The question was which of 14 crystals of space group Imm2 had a formation energy of −0.790 eV/atom, within 0.050 eV/atom. I calculated the formation energy for one candidate at a time with HSE06 in the unnamed code.

For each candidate, the mean nearest-neighbour distance from earlier calculations is shown in the table.

| candidate | mean nearest-neighbour distance (Å) |
|---|---|
| Zn4CdTeSe4 | 2.517 |
| Zr3Mn3Ir3Si2Ge | 2.639 |
| Zn4CdTe4Se | 2.605 |
| ZrTiVN3 | 2.096 |
| W4Si3Ge5 | 2.619 |
| Ag2Au6Sn | 2.916 |
| ZrTiMoN3 | 2.126 |
| ScAu7Pt | 2.797 |
| Ti2VMoN2 | 1.978 |
| TiAu7Pt | 2.742 |
| HfTaNbC3 | 2.242 |
| ZrAu7Pt | 2.772 |
| HfAu7Pt | 2.781 |
| Pd3Rh5W | 2.651 |

Earlier results for crystals of space group Imm2 showed that those with a larger mean nearest-neighbour distance mostly had a higher formation energy, so I used that to guide the choice.

First I calculated Pd3Rh5W. Its formation energy was −0.124 eV/atom.

Since the value was too high, I went for HfTaNbC3, with a smaller mean nearest-neighbour distance of 2.242 Å. It came out at −0.853 eV/atom.

The result was below the target, so the next candidate needed a larger mean nearest-neighbour distance. I chose Zn4CdTe4Se (2.605 Å), which gave −0.652 eV/atom.

That was too high, so I took a crystal with a smaller mean nearest-neighbour distance next: Zn4CdTeSe4, with a mean nearest-neighbour distance of 2.517 Å. It gave −0.783 eV/atom.

That matched the target of −0.790 eV/atom within the tolerance, which made this crystal the answer.